The question was at which biaxial strain in the (001) plane the volume per atom of ZnCu2SnSe3S (Cm) would reach 22.295 Å³, within 0.020 Å³. Calculations with PBEsol in GPAW were used to answer it. Calculations could be performed at 0, +1, +2 and +3 %, and at these settings alone.

At 0 %, the first calculation yielded 21.868 Å³. The current result was too low. As stretching a crystal usually gives it more volume, the setting was moved to +1 %, where the value came out at 22.018 Å³. A straight line through the last two runs reached the target at about +2.8 %. The nearest available setting was +3 %, which gave 22.285 Å³. The result was therefore close enough to the target of 22.295 Å³, and no further runs were made.